Here the goal is a volume per atom of 35.99 Å³ for Sr2IBrCl2 (R3m), within 0.02 Å³, and the setting to vary is biaxial strain in the (0001) plane. All runs use PBE in VASP. As for the grid, it covers 0, +1.2, +2.4 and +3.6 % and nothing in between, since no other settings could be run.

A first run at 0 % yields 35.65 Å³.

Given that stretching a crystal usually gives it more volume and that the result is too low, +1.2 % is next. That run returned 35.70 Å³.

Since the change was in the right direction but too small, +3.6 % comes next, with 36.00 Å³.

That matches 35.99 Å³ within tolerance, so the search is done.

The full list of runs, kept in the order they were carried out, is below.

```
strain (%)  volume per atom (Å³)
0                          35.65
1.2                        35.70
3.6                        36.00
```